### A target in-plane Young's modulus among single layers

Among 9 single layers, which one reaches an in-plane Young's modulus of 131 N/m, within 2 N/m? We calculate the in-plane Young's modulus with PET-OMAD-S+D3(BJ) in UPET 0.3.1, candidate by candidate.

Earlier calculations give the mean nearest-neighbour distance of each candidate. The table lists these values.

| candidate | mean nearest-neighbour distance (Å) |
|---|---|
| InSe | 2.627 |
| W3Te5Se | 2.626 |
| BP | 1.844 |
| ZnGeBr6 | 2.496 |
| PtTe2 | 2.668 |
| AlP | 2.261 |
| InS | 2.509 |
| InTe | 2.782 |
| Ga2TeSe | 2.480 |

For single layers, mean nearest-neighbour distance and in-plane Young's modulus tend to move in opposite directions. A larger mean nearest-neighbour distance mostly means a lower in-plane Young's modulus. This trend steers the search.

The search begins with InS, which gives 53 N/m. The last result is too low. So the next candidate has a smaller mean nearest-neighbour distance: BP, at 1.844 Å. It gives 131 N/m. That crystal meets the target of 131 N/m. The search ends after two runs.